The aim is to find the biaxial strain in the (100) plane that brings the volume per atom of Sr2Cu3O5 (Immm) to 11.874 Å³, to within 0.020 Å³. Each run is a calculation with PET-OMAD-S in UPET 0.3.1. Calculations are available only at -3, -2, -1 and 0 %.

The first run, at 0 %, gives 12.151 Å³. So far the value is too high. It is known that stretching a crystal usually gives it more volume, and this points to -1 % as the next setting. The calculation there gives 12.010 Å³. By a linear estimate from the last two runs, the target lies at about -2.0 %. The closest setting that can be used is -2 %, and it gives 11.874 Å³. The target is reached within the tolerance, and the search finishes here.

For reference, the runs are summarized below in the order in which they were performed.

\begin{tabular}{lr}
\hline
strain (\%) & volume per atom (Å³) \\
\hline
0 & 12.151 \\
-1 & 12.010 \\
-2 & 11.874 \\
\hline
\end{tabular}